The pressure is sought at which the minimum optical phonon frequency of MgZnSn2O6 (R3) reaches 140.1 cm⁻¹, within 0.7 cm⁻¹. This is answered by calculations with PBEsol in VASP 6.6.1. The runs are limited to 0, 2, 4, 6 and 8 GPa.

At 0 GPa, a first value of 126.3 cm⁻¹ is obtained.
Too low a value was returned by the first run. That run had been made at an extreme setting. For this reason the remaining candidates all lie on one side, and 4 GPa is taken next. The result is 134.8 cm⁻¹.
The last two runs are joined by a straight line. It meets the target at about 6.5 GPa. At 6 GPa, the nearest setting, 137.8 cm⁻¹ is found.
By a linear estimate, about 7.5 GPa is needed. This is rounded to 8 GPa. There, 140.3 cm⁻¹ is obtained.
The target of 140.1 cm⁻¹ is therefore reached within the tolerance. The search stops here.